Matching a wanted density within crystals of three elements

Which of 13 crystals of three elements has a density of 9.983 g/cm³, within 0.200 g/cm³? We calculate the density one candidate at a time with HSE06 in the unnamed code.

For each candidate, the mean atomic mass is already available, as shown in the following table.

```
candidate	mean atomic mass (u)
TiAl5Ir (P4/mmm)	53.57
LiCo2Ge (Heusler)	49.36
GaIn4N5 (R-3m)	59.90
CoPtSi2 (Pmc2_1)	77.55
In2BiSb (P-4m2)	140.09
ZrTaC2 (R-3m)	74.05
Al2CuPt3 (P4/mmm)	117.12
Mg2Hg3Te5 (I-4m2)	128.84
Cu3AsSe4 (P-43m)	72.68
BaPd4O8 (R-3m)	53.15
YCuO2 (P6_3/mmc)	46.11
Sc2Sn2O7 (C2/m)	39.94
Sr3MgO4 (Pm-3m)	43.90
```

Among crystals of three elements, a higher mean atomic mass has mostly gone with a higher density in earlier results, which helped direct the search. We begin with YCuO2, which gives 4.996 g/cm³. Since the result lies below the target, we turn to a crystal with a higher mean atomic mass, namely Al2CuPt3 (117.12 u), which yields 13.889 g/cm³. From the last two results, a linear estimate suggests a mean atomic mass of about 85.93 u. Among the remaining crystals, CoPtSi2 (77.55 u) lies nearest and gives 9.903 g/cm³. This is the crystal that was sought, and the search ends here.